The task is to determine the pressure at which the volume per atom of ZrHf3O8 (Cmmm) reaches 10.42 Å³, within 0.03 Å³. This is addressed by calculations with PBEsol in VASP 6.6.1. Calculations are available only at the following settings: 0, 5, 10 and 15 GPa.

The starting point is 15 GPa. The result there is 10.10 Å³. At this stage the result is too low. It is known that pressure lowers the volume per atom. The search therefore moves to 5 GPa, where the value is 10.43 Å³. This satisfies the tolerance, and the search is concluded. An interpolation between the runs places the exact value of 10.42 Å³ at approximately 5.30 GPa.